# Finding a crystal with a given density among crystals that contain selenium

Using MACE-MPA-0 in MACE 0.3.16, I calculate the density of 15 crystals that contain selenium one at a time until one reaches 5.24 g/cm³ within 0.20 g/cm³. The mean atomic mass of all candidates is known beforehand. It is given in the following table.

```
candidate	structure	mean atomic mass (u)
Sr2ZrTiSe6	P4/mmm	79
MgZnH4Se2O10	P-1	23
TiSnSe4	I-4m2	80
VTl3SeS3	R3m	105
GaInSe3	R3c	84
HfW3Se8	P1	113
Zn4TeSeS2	Pmm2	67
Sn4TeSe2S	Pmmm	99
ZrHf2SiSe8	Cm	92
Pd4Se3O	I-42m	85
Cd5HgSe6	P-3m1	103
Rh3IrSb4Se4	R3	109
Cu6SeS5	Cm	52
ScInSe3	P6_3/mmc	79
Sc2ZrAs2Se2	Pmmm	70
```

The choice follows what earlier results show for crystals that contain selenium, namely that the density tends to rise with the mean atomic mass. The first candidate is Rh3IrSb4Se4, with a density of 8.85 g/cm³. That is too high, so I take a crystal with a lower mean atomic mass next: Cu6SeS5, whose mean atomic mass is 52 u. It gives 4.88 g/cm³. A straight line through the last two results puts the target at a mean atomic mass of about 57 u. Of the candidates left, Zn4TeSeS2 comes nearest, with 67 u, and it gives 4.75 g/cm³. The rule of thumb fails for Zn4TeSeS2: its result is further from the target. So the mean atomic mass does not settle it, and I keep searching. Being too low, this result points to a crystal with a higher mean atomic mass. The choice falls on Sc2ZrAs2Se2 (70 u), which yields 5.13 g/cm³. This is the crystal I was looking for, so the search ends here.